## Finding the pressure at which MgHgTe2 (I-42d) reached the band gap we wanted

We wanted to find the pressure at which MgHgTe2 (I-42d) had a band gap of 1.408 eV, give or take 0.010 eV. For that we ran r2SCAN in VASP 6.6.1. Only the settings 0, 1, 2 and 3 GPa are admissible for the calculations.

Our first try was at 0 GPa, which came out at 1.228 eV.

That first run, at the outermost setting, gave a value that was too low. Nothing lay past it, so we went the other way to 2 GPa, and the result was 1.401 eV. That landed within the tolerance, which ended the search.